This search looks for the biaxial strain in the (001) plane that gives CoCuSi2 (Pmc2_1) a volume per atom of 12.45 Å³, allowing 0.02 Å³. All runs are done in MACE with MACE-MPA-0. The available settings are restricted to -1, 0, +1 and +2 %.

At 0 %, the first calculation yields 12.30 Å³. So far the result is too low. It is known that stretching a crystal usually gives it more volume. The next setting is therefore +2 %, and it yields 12.58 Å³. Fitting a straight line to the last two results puts the target near +1.1 %. The run is made at +1 %, the nearest available setting, and gives 12.44 Å³. This meets the target of 12.45 Å³ within the tolerance, and the search is complete after three runs.